In this part I wanted to find out at which pressure the mean nearest-neighbour distance of ReW2MoSe8 (P3m1) reaches 2.5205 Å, within 0.0010 Å. To answer this I ran calculations with PBE+D3(BJ) in GPAW 26.7.0. The settings available to me were 0, 2, 4, 6 and 8 GPa, and no others.

At 0 GPa, where I began, the value came out as 2.5283 Å. Because pressure usually brings the atoms closer together, and my value was too high, I tried 4 GPa next and obtained 2.5148 Å. From a linear estimate based on the last two runs, the target should be at about 2.3 GPa. I ran the closest available setting, 2 GPa, and got 2.5212 Å. Since this lies within the tolerance, I took it as the final result and stopped.